Electron affinity of CaS (rock salt) as a function of thickness of a film with (001) faces

Which thickness of a film with (001) faces gives CaS (rock salt) an electron affinity of 2.47 eV, within 0.01 eV? This is found by calculation, with PBEsol in VASP 6.6.1. Runs are possible only at 5.6, 8.5, 11.3 and 14.1 Å.

Starting at 5.6 Å, the value comes out at 2.37 eV. 11.3 Å comes next and gives 2.56 eV. The opening run, made at the end of the range, came out too low, which left only one direction to search.

The results at 5.6 Å and 11.3 Å bracket the target. At 8.5 Å, between them, the value is 2.47 eV. This lies close enough to the target of 2.47 eV, and the search stops after three runs.